## Finding the biaxial strain in its plane that gives SiP (single layer) a specified minimum direct gap

At which biaxial strain in its plane does the minimum direct gap of SiP (single layer) come to 1.78 eV, within 0.01 eV? Calculations with PBEsol, carried out in VASP, are used to answer this. Calculations can be carried out only at the following settings: -2, -1, 0, +1 and +2 %.

The initial calculation at +2 % yields 1.71 eV. The first run, at the extreme setting, gave a value that was too low, which leaves only one direction open. The run at +1 % comes next and yields 1.78 eV. This result is acceptable within the tolerance, which ends the search.